Searching over thickness of a film with (110) faces for a target band gap in CdS (zinc blende)

For CdS (zinc blende) I wanted the thickness of a film with (110) faces at which the band gap reaches 1.45 eV, within 0.02 eV. I searched for it with PBE calculations in VASP. Runs can be done at 6.3, 10.5, 14.6 and 18.8 Å and at no other setting.

At 6.3 Å, the first run gave 1.76 eV.

My first run used a setting at one end of the available range, and its value was already too high. That left only the settings on one side, so I ran 14.6 Å next, which gave 1.44 eV. Since this lies within the tolerance, no further runs were needed. The search took two runs in total.